### Crystals of two elements: which one has the wanted density

Among 14 crystals of two elements, one with a density of 2.29 g/cm³ is sought, within 0.40 g/cm³. The candidates are calculated one by one with BLYP+D3(BJ) in VASP 6.6.1. Each candidate has a known mean atomic mass. These values are listed here.

| candidate | structure | mean atomic mass (u) |
|---|---|---|
| TiAl | CsCl type | 37.42 |
| WGe | rock salt | 128.24 |
| VH | rock salt | 25.98 |
| TaSe2 | CdI2 type | 112.96 |
| CaCl2 | rutile | 36.99 |
| ZrB | rock salt | 51.02 |
| HgTe | I-4m2 | 164.09 |
| TaTe | CsCl type | 154.27 |
| GaN | zinc blende | 41.87 |
| CdTe | zinc blende | 120.00 |
| FeI2 | CdI2 type | 103.21 |
| LuH2 | fluorite | 59.00 |
| Rb3Tl | Fm-3m | 115.20 |
| SrMg3 | Cu3Au type | 40.13 |

Among crystals of two elements, a higher mean atomic mass usually goes with a higher density. The search uses this to pick the next candidate. The search starts with TaSe2. The result is 8.90 g/cm³. The last result is too high. A lower mean atomic mass should help, so CaCl2 (36.99 u) is calculated. It gives 2.21 g/cm³. This crystal is the one that was searched for.